At which biaxial strain in the (001) plane does the density of Na2La2Si3O10 (I4/mmm) come to 5.29 g/cm³, to within 0.01 g/cm³? This question is addressed through PBEsol calculations carried out in the unnamed plane-wave code. The available settings are limited to -2.4, -1.6, -0.8 and 0 %, and calculations at intermediate values are not possible.

The initial run was made at −2.4 % and produced 5.33 g/cm³. The value obtained so far is too high. Since stretching a crystal usually lowers its density, the next run was made at −0.8 %, which gives 5.24 g/cm³.

On a straight-line estimate through the last two results, the target lies at about −1.69 %. The next run was therefore made at −1.6 %, the nearest possible setting, and gave 5.29 g/cm³. This value agrees with the target of 5.29 g/cm³ within the tolerance, and the search ends here.